## Selecting from point defects in crystals that contain palladium by change in volume per atom

Which of 9 point defects in crystals that contain palladium has a change in volume per atom of -0.26 %, within 0.06 %? The change in volume per atom is calculated for one candidate at a time with HISS in the unnamed code.

Earlier calculations provide the distance to the site's neighbours for every candidate, as given in the following table.

| candidate | crystal structure | defect | mean distance to neighbours (Å) |
|---|---|---|---|
| Ti3Pd5 | P4/mmm | Hf-doped, cell of 32 atoms | 2.9531 |
| Pd | fcc | 12.5% Re | 2.7595 |
| In7Pd3 | Im-3m | Au-doped, cell of 40 atoms | 2.8590 |
| Au2PdSn3 | R-3c | 16.7% Ga | 2.6888 |
| PdPt2 | I4/mmm | Ga-doped, cell of 27 atoms | 2.7277 |
| AlPd | P2_13 | Au-doped, cell of 32 atoms | 2.8115 |
| PdTe2 | CdI2 type | Pt-doped, cell of 27 atoms | 2.6701 |
| AgPd2Sn | P4/mmm | Au-doped, cell of 32 atoms | 2.8620 |
| CuPd2Sn | P4/mmm | 25% Pb | 2.8364 |

For point defects in crystals that contain palladium, previous results indicate that the change in volume per atom is mostly larger where the distance to the site's neighbours is larger. The choice of candidates is guided accordingly.

The search starts with Au-doped In7Pd3, and the result is 0.59 %. Being too high, the last result points to a smaller distance to the site's neighbours. Au-doped AlPd, with 2.8115 Å, is calculated next and gives 0.61 %. Au-doped AlPd does not follow the expected trend: its result lies further from the target. This shows that distance to the site's neighbours is not all that counts. The search continues. Since the value exceeds the target, the next candidate has a smaller distance to the site's neighbours. This is Pd with 12.5% Re (2.7595 Å), which yields -0.24 %. This crystal therefore meets the requirement, and the search concludes after three runs.